Target: a maximum zone-centre phonon frequency without LO shift of 792 cm⁻¹ for AlInO3 (P6_3/mmc), within 3 cm⁻¹. Setting varied: pressure. Each run is calculated with PBE in VASP 6.6.1. The workflow accepts 0, 3, 6 and 9 GPa as settings and no others.

The search starts at 0 GPa, where the result is 738 cm⁻¹. Only settings on one side of the first run remain, since that run sat at the end of the range and fell below the target. Running 3 GPa gives 756 cm⁻¹. A straight line through the last two runs reaches the target at about 9.0 GPa. The nearest available setting is 9 GPa, which gives 790 cm⁻¹. This is within the tolerance of the target, and the search ends after three runs.